### Selecting from crystals that contain arsenic by elastic constant C33

This section searches 10 crystals that contain arsenic for one with an elastic constant C33 of 153 GPa, within 3 GPa, calculating one candidate at a time with LDA in VASP.

The table below lists the volume per atom of each candidate, taken from earlier calculations.

| candidate | structure | volume per atom (Å³) |
|---|---|---|
| Al3Ga2As5 | R3m | 22.332 |
| AlGa2As3 | P3m1 | 22.229 |
| Ga2AsP | P3m1 | 20.818 |
| Mg2AsI | P3m1 | 30.066 |
| MgBe2As2 | P-3m1 | 15.336 |
| WAs | I4_1md | 15.827 |
| Al6SbAs5 | P3m1 | 23.482 |
| Al4Sb2AsP | I-4 | 24.727 |
| Al3Ga3As5P | P3m1 | 21.884 |
| Ga3SbAs2 | P3m1 | 23.999 |

Earlier results for crystals that contain arsenic show that those with a larger volume per atom mostly have a lower elastic constant C33. This guides the choice of candidates.

Starting with WAs, the calculation gives 281 GPa.

With the value above the target, Al4Sb2AsP is tried next for its larger volume per atom of 24.727 Å³. The result is 99 GPa.

Next is AlGa2As3, with a volume per atom of 22.229 Å³, closest among the remaining candidates to the estimate of 22.086 Å³ from a straight line through the last two results. It gives 151 GPa.

The target of 153 GPa is met within the tolerance by this crystal, and no further candidates are needed.